The task: find, among 12 crystals that contain zinc, a crystal whose band gap equals 7.1 eV to within 0.2 eV. GLLB-SC calculations in GPAW handle one candidate at a time. The calculations start from structures already relaxed with PBE+D3(BJ).

The candidates and their known mean atomic masses:

```
candidate         mean atomic mass (u)
ZnCd2Br6 (P-3m1)                  85.5
Zn2BrCl3 (P3m1)                   52.8
ZnCd3Se4 (I-42m)                  89.8
MgZnCl4 (C2/m)                    38.6
CaZn2CdBr8 (P-1)                  76.9
ZrZnI6 (R3)                      114.8
MgZnBr4 (P2/m)                    68.2
ZnPTe3 (C2/m)                     95.8
ZnCd2Cl6 (C2/m)                   55.9
Mg2ZnCl6 (C2/m)                   36.3
MgZnI4 (P2/m)                     99.5
ZnPbI4 (P3m1)                    130.0
```

Earlier results on crystals that contain zinc guide the search. In that group, crystals whose mean atomic mass is higher mostly have a smaller band gap. The first candidate is CaZn2CdBr8, and its band gap comes out as 4.8 eV. The value lies below the target, so the next candidate has a lower mean atomic mass: Zn2BrCl3 at 52.8 u, giving 5.2 eV. The result falls short of the target. Next comes Mg2ZnCl6, whose mean atomic mass is lower at 36.3 u, and it yields 7.3 eV. The result satisfies the target 7.1 eV, so the search ends here. It takes three runs.